A target elastic constant C11 among crystals of space group F-43m that contain oxygen

Which of 11 crystals of space group F-43m that contain oxygen has an elastic constant C11 of 299 GPa, within 10 GPa? To find out, we run PBEsol calculations in the unnamed code, one candidate per run. We can write down the formation energy for each candidate, since earlier calculations already give it:

```json
[
  {"candidate": "SiPb6O8", "formation energy (eV/atom)": -1.47},
  {"candidate": "Cu6SiO8", "formation energy (eV/atom)": -0.55},
  {"candidate": "BaSrTiNbO6", "formation energy (eV/atom)": -3.11},
  {"candidate": "Mg4SiGeO8", "formation energy (eV/atom)": -2.61},
  {"candidate": "TiNi4SiO8", "formation energy (eV/atom)": -1.61},
  {"candidate": "SiGeO4", "formation energy (eV/atom)": -2.18},
  {"candidate": "TiNi4PbO8", "formation energy (eV/atom)": -1.22},
  {"candidate": "SiGe6O8", "formation energy (eV/atom)": -1.51},
  {"candidate": "SnSiO4", "formation energy (eV/atom)": -2.01},
  {"candidate": "Mg4SiSnO8", "formation energy (eV/atom)": -2.54},
  {"candidate": "SiSn6O8", "formation energy (eV/atom)": -1.61}
]
```

We can lean on earlier results here. For crystals of space group F-43m that contain oxygen, a higher formation energy mostly comes with a lower elastic constant C11. We start with SiSn6O8, whose elastic constant C11 comes out as 61 GPa. The result lies below the target. The next candidate therefore has a lower formation energy, namely BaSrTiNbO6 at −3.11 eV/atom, and gives 344 GPa. From a straight line through the last two results, we'd want a formation energy around −2.87 eV/atom. That points to Mg4SiGeO8 (−2.61 eV/atom), with a result of 297 GPa. So this is the crystal we were looking for.